The task is to find, among 9 crystals of space group R3 that contain oxygen, one with a Debye temperature of 505.70 K, within 10.00 K. Candidates are calculated one by one with SevenNet-l3i5 in SevenNet.

Each candidate's mean atomic mass is already available. The table shows it:

| candidate | mean atomic mass (u) |
|---|---|
| ScAl3Ga4O12 | 29.8 |
| ScAlO3 | 24.0 |
| Ga3InO6 | 42.0 |
| ScAl3O6 | 22.2 |
| ScAl2InO6 | 31.0 |
| ScTiRuBiO6 | 49.9 |
| Y3GaO6 | 43.2 |
| Li2PbTeO6 | 44.5 |
| LuAl4In3O12 | 41.0 |

Among crystals of space group R3 that contain oxygen, those with a higher mean atomic mass mostly have a lower Debye temperature. We use this trend to choose the next candidate.

The search begins with Li2PbTeO6. The result is 448.79 K. The value falls short. A lower mean atomic mass should help, so LuAl4In3O12 (41.0 u) is next. It gives 568.03 K. Drawing a straight line through the last two points gives a mean atomic mass near 42.8 u. Y3GaO6, at 43.2 u, is the nearest remaining choice. It yields 456.32 K. A straight line through the two latest results hits the target at a mean atomic mass of roughly 42.2 u. The best match left is Ga3InO6 with 42.0 u. Its value is 507.92 K. The result matches the target within the tolerance. The search ends with this crystal after four runs.